## Selecting from crystals that contain phosphorus by minimum direct gap

Among 13 crystals that contain phosphorus, one with a minimum direct gap of 1.72 eV, within 0.10 eV, is sought. The minimum direct gap is obtained with revTPSS in VASP, one candidate per run. Geometries come from a prior relaxation with r2SCAN.

The candidates and their known mean atomic mass are as follows.

\begin{tabular}{lrr}
\hline
candidate & structure & mean atomic mass (u) \\
\hline
AlIn5As5P & Pm & 83.89 \\
BaMg2P2 & I4/mmm & 49.58 \\
Al3In2P5 & R3m & 46.55 \\
CdP4 & P2\_1/c & 47.26 \\
BPS4 & I-4 & 28.34 \\
Al2In4SbP5 & Cm & 65.82 \\
HgP4 & P2\_1/c & 64.90 \\
Al3Ga2Sb4P & R3m & 73.84 \\
Al2GaAs2P & Imm2 & 50.75 \\
BPO4 & I-4 & 17.63 \\
AlInSbP & R3m & 73.63 \\
Ag3PO4 & R3c & 52.32 \\
InP & zinc blende & 72.90 \\
\hline
\end{tabular}

The candidates are crystals that contain phosphorus. For such crystals that contain phosphorus, earlier results link a higher mean atomic mass with a smaller minimum direct gap in most cases. The choice relies on this link.

Starting with BaMg2P2, the result is 1.27 eV. To bring the value up, CdP4 is calculated next, with a lower mean atomic mass of 47.26 u. It yields 0.66 eV. Contrary to the expected trend, CdP4 moved the value away from the target. The mean atomic mass is therefore not the only factor, and the search goes on. To bring the value up, Al3In2P5 is calculated next, with a lower mean atomic mass of 46.55 u. It yields 1.71 eV. This crystal is the one that was looked for, and the search ends here.